# Identification of a crystal of prescribed band gap among crystals that contain gallium

A band gap of 3.0 eV, within 0.1 eV, was sought among 13 crystals that contain gallium by calculating one candidate at a time with revPBE+D3(BJ) in CP2K 2026.2. Prior to these calculations, the structures were relaxed with PBEsol. The candidates are listed below together with their known mean atomic mass.

\begin{tabular}{lr}
\hline
candidate & mean atomic mass (u) \\
\hline
Ga5AsP4 (R3m) & 54.74 \\
Ga3P2N (Cmc2\_1) & 47.52 \\
AlGa2In2P5 (R3m) & 55.09 \\
GaAlAs2 (R3m) & 61.64 \\
GaAgTeS (R3m) & 84.31 \\
ZnGa4CdO8 (F-43m) & 41.76 \\
SrGa2As2 (P2\_1/c) & 75.38 \\
AlGaInSbAs2 (C2) & 80.52 \\
AlGa3P2N2 (Cmm2) & 40.76 \\
NaGaTeS (R3m) & 63.09 \\
Al2Ga2InAs5 (I-4m2) & 68.28 \\
InGaZnO4 (R3m) & 44.85 \\
Al4GaN5 (R3m) & 24.77 \\
\hline
\end{tabular}

The selection was guided by earlier results for crystals that contain gallium, in which a higher mean atomic mass is mostly accompanied by a smaller band gap. For AlGa2In2P5, the first candidate, the calculation gave 1.0 eV. A crystal with a lower mean atomic mass was needed after this low value, and Al4GaN5, at 24.77 u, was calculated, giving 3.0 eV. This crystal is thus the one that was looked for, and no further candidates were calculated.